For SrSnBr4 (P4/nmm), I searched for the pressure that gives a density of 4.754 g/cm³ within 0.030 g/cm³, using rVV10 in the unnamed plane-wave code. The setting can only take the values 0, 1, 2, 3 and 4 GPa.

I began at 0 GPa and got 4.579 g/cm³. The last value is too low, and pressure raises the density. The next setting is therefore 1 GPa, with a result of 4.775 g/cm³. This meets the target within the tolerance. Total: two runs.